A search over share of Zn replaced by Mn for a chosen lattice parameter c of Zn2SeS (P-4m2)

To find the share of Zn replaced by Mn at which Zn2SeS (P-4m2) had a lattice parameter c of 5.490 Å, within 0.001 Å, a series of PBEsol calculations was run in GPAW. Runs were possible at 0, 6.25, 12.5 and 25 % and at no intermediate or further settings.

At 6.25 %, the first run gave 5.500 Å.

Too high a value had been obtained, and with only one run the direction was unclear. At 12.5 %, the second run gave 5.507 Å.

The result had moved away from the target, and the next run, at 0 % on the other side, gave 5.490 Å.

The search was therefore finished, having reached 5.490 Å within the tolerance.

For reference, the runs were gathered in the following table in chronological order.

| share replaced (%) | c (Å) |
|---|---|
| 6.25 | 5.500 |
| 12.5 | 5.507 |
| 0 | 5.490 |